To find the pressure that brings the volume per atom of Ti7C2N5 (C2/m) to 8.962 Å³ within 0.020 Å³, a series of GFN1-xTB calculations was run in tblite 0.8.0. Calculations are, however, available only at 0, 4, 8 and 12 GPa, so the answer must be drawn from these settings alone.

A first calculation at 0 GPa produces 9.387 Å³.

It is known that pressure lowers the volume per atom. As the result obtained so far is too high, the search moves accordingly to 4 GPa, where the value is 9.240 Å³.

Taking the last two results to lie on a straight line gives an estimate of about 11.6 GPa, and the run is made at the nearest available setting, 12 GPa. It gives 8.975 Å³.

The target of 8.962 Å³ is thereby met to within the tolerance, and the search stops here.

For reference, every run is gathered in the following table, arranged in the order in which it was made.

| pressure (GPa) | volume per atom (Å³) |
|---|---|
| 0 | 9.387 |
| 4 | 9.240 |
| 12 | 8.975 |